Finding the biaxial strain in the (110) plane that gives NaBiSeS (I4_1md) the wanted volume per atom

The question here is at which biaxial strain in the (110) plane the volume per atom of NaBiSeS (I4_1md) reaches 25.39 Å³, within 0.02 Å³. We answer it with PBE calculations in VASP 6.6.1. Only a fixed set of settings is available for runs, namely -1.5, -1, -0.5 and 0 %.

We start at 0 % and get 25.56 Å³. Given that stretching a crystal usually gives it more volume, and with the last value too high, the search moves on to -1 %. That run gives 25.23 Å³.

The last two runs, joined by a straight line, point to about -0.52 %. So we take -0.5 %, the closest available setting, which gives 25.40 Å³. This is close enough to the target of 25.39 Å³, which ends the search after three runs.